Finding the pressure at which TiSe2 (CdI2 type) reaches a target lattice parameter c

At what pressure is the lattice parameter c of TiSe2 (CdI2 type) equal to 5.7397 Å, within 0.0100 Å? We answer with PBE+D3(BJ) runs in VASP. Runs are possible only at 0, 1, 2 and 4 GPa.

The first run, at 0 GPa, gives 5.8613 Å.

With the value too high and given that pressure usually shortens the lattice parameters, the search moves to 1 GPa. Result: 5.7954 Å.

A straight line through the last two runs reaches the target at about 1.8 GPa. The nearest available setting is 2 GPa, which gives 5.7441 Å.

Close enough to 5.7397 Å, within the tolerance. Done.